# A target volume per atom among crystals that contain fluorine

This search covers 11 crystals that contain fluorine. The target is a volume per atom of 13.09 Å³, within 0.20 Å³. PET-MAD-S 1.6 calculations in UPET 0.3.1 are run for one candidate at a time. The known mean atomic mass of each candidate is given in the following table.

| candidate | structure | mean atomic mass (u) |
|---|---|---|
| MgPbF4 | Pmn2_1 | 51.25 |
| Ti2Ag5F13 | C2/m | 44.10 |
| Cd4H5F3 | P-43m | 42.64 |
| LiAlPF | P6_3mc | 20.97 |
| Tl3SiF7 | P4/mbm | 70.38 |
| BaCdF4 | P4/mmm | 54.29 |
| LiBiF6 | R-3 | 41.24 |
| MgZnH3F | Cm | 18.62 |
| BaLiF3 | cubic perovskite | 40.25 |
| RbNaBeF4 | P6_3 | 27.64 |
| SrF2 | Pnma | 41.87 |

Earlier results indicate a rule for crystals that contain fluorine. Those with a higher mean atomic mass mostly show a larger volume per atom. The search relies on this rule.

First, Ti2Ag5F13 is calculated. The result is 13.45 Å³. The result exceeds the target. So we choose LiBiF6, whose mean atomic mass is lower at 41.24 u. Its result is 13.17 Å³. This matches the target of 13.09 Å³ within the tolerance. It is the crystal that was sought.